Which pressure gives Sc5In2N7 (I4/mmm) a band gap of 0.529 eV, within 0.005 eV? Runs with r2SCAN+rVV10 in VASP are used to find it. Geometries were taken from a PBEsol relaxation done beforehand. Runs are available only at 0, 3, 6 and 9 GPa.

The search starts at 0 GPa. The result is 0.562 eV. The starting setting was the most extreme one available. Its value exceeded the target. Settings on the far side do not exist, so the search moved the other way. With 3 GPa, the value is 0.528 eV. This is within the tolerance of the target, so the search stops. By interpolation, the setting for exactly 0.529 eV is about 2.91 GPa.